Which of the indium-doped crystals has the wanted change in volume per atom

The task here is to find, among 10 indium-doped crystals, a crystal whose change in volume per atom is 2.8 % within 0.1 %. Each candidate is calculated in turn with SevenNet-l3i5+D3(BJ) in SevenNet 0.13.0. As a starting point, earlier calculations supply the distance to the site's neighbours of each candidate, summarised below.

```
candidate	crystal structure	defect	mean distance to neighbours (Å)
CaF2	Pnma	In-doped, cell of 24 atoms	2.4540
WMoS4	R3m	In-doped, cell of 24 atoms	2.5583
CdPbI4	R-3m	In-doped, cell of 24 atoms	3.0540
CdP2	I4_122	In-doped, cell of 24 atoms	2.6665
ZrHfGe2O8	I-4m2	In-doped, cell of 36 atoms	1.9897
AlBiO3	R3c	In-doped, cell of 40 atoms	2.1118
MgZn2CdS4	Amm2	In-doped, cell of 32 atoms	2.5044
HfSiO4	I4_1/amd	In-doped, cell of 36 atoms	2.2690
Ba2ZrSnO6	P4/mmm	In-doped, cell of 40 atoms	2.1625
BaCrO2	P4/mmm	In-doped, cell of 32 atoms	2.2627
```

To guide the choice, we rely on earlier results for indium-doped crystals: in these, a larger distance to the site's neighbours is mostly found together with a smaller change in volume per atom. We begin with In-doped HfSiO4, whose change in volume per atom comes out at 1.1 %. We are below the target, so a crystal with a smaller distance to the site's neighbours comes next. For In-doped ZrHfGe2O8, with 1.9897 Å, the value is 2.8 %. With this value inside the tolerance, the search is complete after two runs, and this crystal is the one sought.